Find the biaxial strain in the (0001) plane for which the band gap of WS2 (P6_3/mmc) equals 0.64 eV, within 0.04 eV. The calculations use MS2 and run in GPAW. The atomic positions and cells had already been relaxed with PBE+D3(BJ). Calculations are available only at 0, +1.2, +2.4 and +3.6 %.

The first setting is 0 %. The value there is 0.97 eV. Since the first run sits at the end of the range and gives a value that is too high, only one direction is open. We try +2.4 %. This gives 0.77 eV.

A straight line through the last two runs reaches the target at about +4.0 %. The nearest setting available is +3.6 %. It gives 0.55 eV. No setting meets the tolerance. The target 0.64 eV falls between the results for +2.4 % and +3.6 %, which are neighbouring settings. The closer of the two is +3.6 %. It gives 0.55 eV. A linear estimate puts the target at about +3.1 %.